### Density of Ga2NiPt (P4/mmm) as a function of biaxial strain in the (001) plane

This search uses PBEsol in VASP to find out at which biaxial strain in the (001) plane the density of Ga2NiPt (P4/mmm) comes to 12.293 g/cm³, within 0.007 g/cm³. For this, the options are -1.2, 0, +1.2 and +2.4 %, with nothing outside that list.

The search opens with a run at +2.4 %. The result is 12.160 g/cm³.

The current value is too low. It is known that stretching a crystal usually lowers its density, so 0 % is the sensible next setting. It gives 12.269 g/cm³.

The last step went the right way but not far enough, so the next run goes further, to -1.2 %. It gives 12.293 g/cm³.

This is close enough to 12.293 g/cm³, and the search ends.